The task is to find the pressure at which LaAsO4 (I4_1/amd) has a density of 5.74 g/cm³, to within 0.03 g/cm³. The calculations use LDA in VASP. We can only run the calculation at the following settings: 0, 4, 8, 12 and 16 GPa.

The first run, at 4 GPa, gives 5.46 g/cm³. So far the result is too low. We know that pressure raises the density, and this tells us which side to move to. The next setting is 12 GPa, and it gives 5.72 g/cm³. This is close enough to 5.74 g/cm³, so the search is complete after two runs.